Among 15 crystals of two elements, we want the one whose transverse speed of sound lies within 0.10 km/s of 4.26 km/s. We calculate the transverse speed of sound for one candidate at a time with PBE, using VASP 6.6.1. For each candidate we already have the mean nearest-neighbour distance from previous calculations, as listed here:

```
candidate    structure  mean nearest-neighbour distance (Å)
HfB          rock salt                                2.418
LaIn3       Cu3Au type                                3.390
CaAl2           P6/mmm                                2.858
InCd3       Cu3Au type                                3.240
WO3          ReO3 type                                1.917
Sn3N4            Fd-3m                                2.147
LaAs         rock salt                                3.096
YGa3        Cu3Au type                                3.028
Ta2Ag        CdI2 type                                2.643
NiSi              Pmmn                                2.353
MgTe2             Pa-3                                2.852
FeRh         CsCl type                                2.603
InPt2      cubic Laves                                2.854
Ge3C5            P-43m                                1.787
HgBi2           P6/mmm                                3.292
```

Among crystals of two elements, a larger mean nearest-neighbour distance has mostly gone with a lower transverse speed of sound in earlier results, and this guides which candidate to try next.

First up is LaAs, with a calculated transverse speed of sound of 2.59 km/s. Too low. We move to a crystal with a smaller mean nearest-neighbour distance, namely NiSi (2.353 Å), which gives 3.24 km/s. Since the value is too low, the next choice is WO3, whose mean nearest-neighbour distance of 1.917 Å is smaller. It yields 4.29 km/s. This is close enough to the target, and the search among the candidates ends here after three runs.